**Screening crystals of three elements for a specified minimum direct gap**

Which of 13 crystals of three elements has a minimum direct gap of 1.24 eV, within 0.20 eV? We calculate the minimum direct gap with AK13 in VASP, one candidate at a time. We take the crystal structures from relaxations carried out beforehand with HSE06.

The following table lists the mean atomic mass of each candidate, which is known beforehand.

| candidate | mean atomic mass (u) |
|---|---|
| SrTiO3 (I4/mcm) | 36.7 |
| SrWO4 (I4_1/a) | 55.9 |
| ZnGeO3 (R-3) | 37.2 |
| AlInAs2 (P3m1) | 72.9 |
| MgSiO3 (Cmcm) | 20.1 |
| GaBiO3 (Cm) | 65.3 |
| CaSi2O5 (C2/c) | 22.0 |
| AlBiO3 (Cm) | 56.8 |
| CaGe2O5 (C2/c) | 33.2 |
| InAlN2 (P3m1) | 42.5 |
| W2SO5 (P4mm) | 60.0 |
| AlInP2 (P3m1) | 50.9 |
| InAlSb2 (P3m1) | 96.3 |

The choice of the next candidate follows a trend seen in earlier results for crystals of three elements: a higher mean atomic mass mostly comes with a smaller minimum direct gap. We take AlBiO3 first and obtain a minimum direct gap of 3.78 eV. The value lies above the target. We therefore choose InAlSb2, with a higher mean atomic mass of 96.3 u, and obtain 1.15 eV. The crystal therefore satisfies the condition, and the search stops here.